This search looks for the biaxial strain in the (100) plane that brings the maximum atomic spin moment of CrN (I4/mmm) to 2.05 μB within 0.02 μB, using VASP with PBEsol. The settings available for a run are -2.4, -1.2, 0, +1.2 and +2.4 %, and nothing in between.

Running at 0 % first, we obtain 2.13 μB.

Too high so far. A second run at −1.2 % will show which direction to take, and it gives 2.08 μB.

Going by a straight line through the two latest results, the target should be at roughly −1.9 %. So we take −2.4 %, the nearest available, and obtain 2.00 μB.

The search ends without a match. The target 2.05 μB lies between the results for −2.4 % and −1.2 %, which are neighbouring settings, but neither result is within the tolerance. The closest is −1.2 %, with 2.08 μB. A straight line between the two results reaches the target at about −1.7 %.